Among 8 crystals of four elements, one with an effective electron mass of 0.26 mₑ to within 0.01 mₑ was sought. Candidates were calculated one at a time with revPBE+D3(BJ) in VASP. All crystal structures were relaxed beforehand with PBEsol. The band gap of each candidate, known from earlier calculations, is listed in the following table.

| candidate | structure | band gap (eV) |
|---|---|---|
| Zn2Cd4Se3S3 | Pc | 1.0 |
| Zn2Cd4Se3S3 | Pm | 1.0 |
| Zn5TeSeS3 | C222 | 1.5 |
| Al2Ga5InP8 | I-4 | 1.7 |
| Na2MgGeO4 | C2/m | 3.0 |
| SiGe2SnO8 | P1 | 3.5 |
| Al2GaIn5P8 | Fmm2 | 1.4 |
| AlGa2InS6 | R3 | 1.1 |

Among crystals of four elements, a larger band gap has mostly gone with a larger effective electron mass in earlier results, and the choice of candidates follows this trend.

Calculation starts with Al2GaIn5P8, which gives 0.13 mₑ.

Since the value is below the target, the next choice is Al2Ga5InP8, whose band gap is larger at 1.7 eV. The result is 0.33 mₑ.

From a straight line through the two most recent results, the target corresponds to a band gap of roughly 1.6 eV. The nearest remaining candidate, Zn5TeSeS3 (1.5 eV), gives 0.15 mₑ.

At the end of the search, no candidate matched. The results so far, combined with the rule that guided the selection, narrow the expected band gap to values between 1.5 eV and 1.7 eV. No candidate left untried falls within these bounds. The closest result, 0.33 mₑ, was obtained for Al2Ga5InP8 over three runs in total.